For SiC (zinc blende), the thickness of a hydrogen-capped film with (110) faces giving a band gap of 1.708 eV within 0.030 eV is located with WC calculations in SIESTA. Before the calculations, each structure was relaxed with PBEsol. The accessible settings are limited to 6.2, 7.7, 9.2 and 10.8 Å.

A first run at 7.7 Å gives 1.970 eV. The result is above the target. To find the direction, a second run is made at 10.8 Å, which gives 1.715 eV. This meets the target within tolerance, which ends the search.